MgO (wurtzite): the pressure that gives a maximum zone-centre phonon frequency without LO shift of 563.53 cm⁻¹ within 2.00 cm⁻¹ is sought. Each run uses PBEsol in Quantum ESPRESSO. We can compute at 0, 1.5, 3, 4.5 and 6 GPa, and at no setting in between.

At 1.5 GPa the result is 540.41 cm⁻¹. Too low, and the direction is not yet known. Second run at 3 GPa: 547.60 cm⁻¹.

Straight-line estimate: 6.3 GPa. Next run at 6 GPa, the nearest available, returns 563.42 cm⁻¹. Close enough to the target of 563.53 cm⁻¹. Search finished.